### Screening crystals of space group P4/mmm by density

The question here is which of 9 crystals of space group P4/mmm has a density of 5.627 g/cm³, within 0.300 g/cm³. We calculate the density one candidate at a time, with PBE+D3(BJ) in VASP. We already have the mean atomic mass of all candidates. Here it is:

| candidate | mean atomic mass (u) |
|---|---|
| Cs2CaH2Cl2 | 54.1 |
| MnPbF6 | 47.0 |
| CuCl2 | 44.8 |
| K4SrSe2F2 | 48.9 |
| Tl2BiSb | 184.9 |
| AuBi | 203.0 |
| GaAgO2 | 52.4 |
| LiIn | 60.9 |
| BiSe3 | 111.5 |

In earlier results for crystals of space group P4/mmm, the density was mostly higher where the mean atomic mass was higher. We use that to pick the next candidate.

First up is K4SrSe2F2. The calculation gives a density of 2.258 g/cm³.

We need to go up, so we try BiSe3, whose mean atomic mass of 111.5 u is higher. The calculation gives 7.291 g/cm³.

The result is above the target. Next is LiIn, whose mean atomic mass is lower at 60.9 u, and it comes out at 5.501 g/cm³.

That matches 5.627 g/cm³ within the tolerance, so this crystal is the one, found after three runs.